Tuning the volume per atom of MgTe (wurtzite) by biaxial strain in the (0001) plane

Using MACE 0.3.16 with MACE-MPA-0+D3(BJ), we searched for the biaxial strain in the (0001) plane that brought the volume per atom of MgTe (wurtzite) to 31.3 Å³, within a tolerance of 0.1 Å³. Only the settings -4.5, -3, -1.5 and 0 % were available for the calculations.

The first run, at -3 %, gave 31.9 Å³. The value obtained so far was too high. Since stretching a crystal usually gives it more volume, the search moved to -4.5 %, which gave 31.3 Å³. The target of 31.3 Å³ was thus met within the tolerance, and no further runs were made.